My aim was to find the share of Cd replaced by Zn for which the Grüneisen parameter of CdTe (zinc blende) comes to 0.544 with an accuracy of 0.020. I did this with PBEsol in Quantum ESPRESSO. Only 0, 25, 50, 75 and 100 % could be used as settings in my runs.

For a starting point I chose 50 %. This gave 0.721. Since the result was too high and a single run did not show the direction, I ran a second calculation at 0 %, which gave 0.534. The result is within the tolerance, which ended the search after two runs. If I interpolate between the runs, exactly 0.544 would be reached at about 2.7 %.